## Selection of a crystal by substitution energy among lead-doped crystals

This section searches 10 lead-doped crystals for a substitution energy of 1.472 eV, within 0.300 eV. Calculations are done individually with the unnamed code, using PBEsol. Values of distance to the site's neighbours for each candidate, from earlier calculations, are listed below.

```
candidate	crystal structure	defect	mean distance to neighbours (Å)
NaIn2TlC2	P-6m2	Pb-doped, cell of 24 atoms	3.554
In3AgP2Se2	P-4m2	Pb-doped, cell of 32 atoms	2.692
Al7Cu	P2/m	Pb-doped, cell of 32 atoms	2.973
TaNO	C2/m	Pb-doped, cell of 48 atoms	2.245
Ti4O5	I4/m	Pb-doped, cell of 36 atoms	2.374
GeSe	–	Pb-doped, sheet, cell of 32 atoms	2.854
SnSe	rock salt	Pb-doped, cell of 32 atoms	3.011
Nb3Sn	Pm-3n	Pb-doped, cell of 32 atoms	2.973
ZnSnAs2	I-42d	Pb-doped, cell of 32 atoms	2.700
AgInTe2	I-42d	Pb-doped, cell of 32 atoms	2.983
```

In earlier results for lead-doped crystals, distance to the site's neighbours and substitution energy mostly change in opposite directions. Candidates are chosen accordingly.

1. The first candidate is Pb-doped AgInTe2. Its substitution energy comes out as 0.813 eV.
2. Below target. Next is Pb-doped GeSe, with a smaller distance to the site's neighbours (2.854 Å). Result: -0.343 eV.
3. The result for Pb-doped GeSe does not follow the trend in distance to the site's neighbours. The search is continued with this in mind. Since the value is below the target, Pb-doped In3AgP2Se2 is chosen next for its smaller distance to the site's neighbours of 2.692 Å. It yields 1.372 eV.

The crystal therefore matches the target, and no further candidates are needed.